## The biaxial strain in the (0001) plane at which Hf3Ru3BiAs2 (P3) reaches a target density

Using MACE-MPA-0 in MACE 0.3.16, we look for the biaxial strain in the (0001) plane at which the density of Hf3Ru3BiAs2 (P3) comes to 12.570 g/cm³, with a tolerance of 0.020 g/cm³. For this question, the available settings are 0, +1.5, +3 and +4.5 %, and we cannot compute any values in between.

We start at +4.5 % and obtain 12.220 g/cm³.

So far the result is too low. We know that stretching a crystal usually lowers its density. This points to +1.5 %, which yields 12.441 g/cm³.

Drawing a straight line through the last two results, we place the target at about -0.3 %. At 0 %, the nearest setting we can use, the result is 12.562 g/cm³.

Since the value is within the tolerance, the search ends.

The following table summarises each run of this search in the order it takes place.

| strain (%) | density (g/cm³) |
|---|---|
| 4.5 | 12.220 |
| 1.5 | 12.441 |
| 0 | 12.562 |